### Screening of crystals that contain iron by volume per atom

Which of 13 crystals that contain iron has a volume per atom of 9.3 Å³, within 0.2 Å³? The volume per atom is calculated with PBEsol in VASP, one candidate at a time. The candidates are listed with their known mean atomic masses:

| candidate | mean atomic mass (u) |
|---|---|
| FeWO4 (P2/c) | 51 |
| Fe4O5 (Cmcm) | 34 |
| Ba2TaFeO6 (P4/mmm) | 61 |
| Ti2MnFeO6 (R3) | 30 |
| BaHfFeO4 (I4mm) | 62 |
| SrHfFe4Ge4 (C2/m) | 78 |
| VAl2Fe4W (P4/mmm) | 64 |
| Ba2NbFeO6 (P4/mmm) | 52 |
| AlFePtRh (Pmmm) | 95 |
| Fe2Co (I4/mmm) | 57 |
| Fe3S4 (Fd-3m) | 42 |
| FeCS3 (R-3c) | 33 |
| NbFeSn2O6 (P4/mmm) | 48 |

The selection was guided by earlier results for crystals that contain iron, according to which those with a higher mean atomic mass mostly have a larger volume per atom.

VAl2Fe4W is calculated first: 11.7 Å³. Too high. Next is Fe4O5, whose mean atomic mass is lower (34 u). Result: 9.3 Å³. This result meets the target of 9.3 Å³, so the crystal sought has been found, after two runs.